## On the share of Ge replaced by Si required for a given lattice parameter a of SrGaGeH (P3m1)

Which share of Ge replaced by Si brings the lattice parameter a of SrGaGeH (P3m1) to 4.151 Å, within 0.002 Å? Calculations with PBEsol in VASP 6.6.1 can answer this. Runs are possible at 0, 33.3, 66.7 and 100 % and at no other settings.

At 0 %, the calculation gives 4.199 Å. Since the starting point was an extreme setting and the result was too high, the search can only move in one direction. The next candidate is 66.7 %, and it yields 4.166 Å. A straight line through the last two runs reaches the target at about 97 %. The nearest available setting is 100 %, which gave 4.150 Å. That is close enough to the target of 4.151 Å, and the search concludes after three runs.